## How to screen crystals that contain nitrogen for a target band gap

In this example, the question is which of 11 crystals that contain nitrogen has a band gap of 2.86 eV, within 0.10 eV. We calculate the band gap for one candidate at a time, using r2SCAN+D3(BJ) in GPAW. Before starting, here is the mean atomic mass of each candidate, which is already known.

```
candidate,structure,mean atomic mass (u)
CaMg2PN,P4/mmm,27
BSbN2,R3,40
AlB7N8,Pmm2,13
ZnSnN2,P2_1/c,53
Al4PN3,P-6m2,23
Ga2AsN,P-4m2,57
Sr2N,R-3m,63
ZrBrN,Pmmn,62
SnH4N2F2,C2/m,21
Al2PN,P3m1,25
MoN,C2/m,55
```

Among crystals that contain nitrogen, those with a higher mean atomic mass have mostly shown a smaller band gap in earlier results. That rule guides the choice here.

As a first try, CaMg2PN gives 0.75 eV.

Because the result is too low, we choose AlB7N8, whose mean atomic mass of 13 u is lower. Its result is 2.88 eV.

That value is close enough to the target of 2.86 eV, and this crystal is the one the search was after. It took two runs.